What strain along [100] under uniaxial stress brings the volume per atom of YSc2AlN4 (I-4m2) to 11.864 Å³, within 0.007 Å³? This was settled by calculations with PBE, using VASP 6.6.1. Calculations are restricted to the settings -0.75, 0, +0.75 and +1.5 %, and no others can be run.

The search was started at 0 %, where 11.817 Å³ was obtained.
The run so far gave a value that is too low, and stretching a crystal usually gives it more volume. This points towards +0.75 %, which was run next and gave 11.866 Å³.
This lies within the tolerance, and the search was stopped after two runs.